Task: among 13 crystals that contain antimony, find one with a density of 4.953 g/cm³ to within 0.200 g/cm³. Candidates are calculated one after another with PW91 in GPAW 26.7.0. We already have the mean atomic mass for all candidates, listed here:

```
candidate           mean atomic mass (u)
GaInSb2 (P-4m2)                    107.0
NiSb (NiAs type)                    90.2
GaInSb2 (P3m1)                     107.0
AlGa2Sb3 (P3m1)                     88.6
AgPdSnSb (P3m1)                    113.7
Ga2SbAs (Pmc2_1)                    84.0
In4SbAs3 (P-43m)                   100.7
GaIn3SbAs3 (Amm2)                   95.1
AlSb (zinc blende)                  74.4
Nb6GaSb (Pm-3)                      93.6
Ga5InSb3P3 (Pm)                     76.8
In2SbAs (P-4m2)                    106.6
GaAlSb2 (P-4m2)                     85.1
```

Earlier results for crystals that contain antimony show that those with a higher mean atomic mass mostly have a higher density, which helps pick the next candidate.

Run 1 is AgPdSnSb, and the density comes out as 8.351 g/cm³. The last result is above the target, so the search moves to a lower mean atomic mass. GaAlSb2, with 85.1 u, gives 4.721 g/cm³. Drawing a straight line through the two latest points suggests a mean atomic mass near 86.9 u. So next is AlGa2Sb3 (88.6 u): 4.923 g/cm³. This is the crystal we were looking for, found after three runs.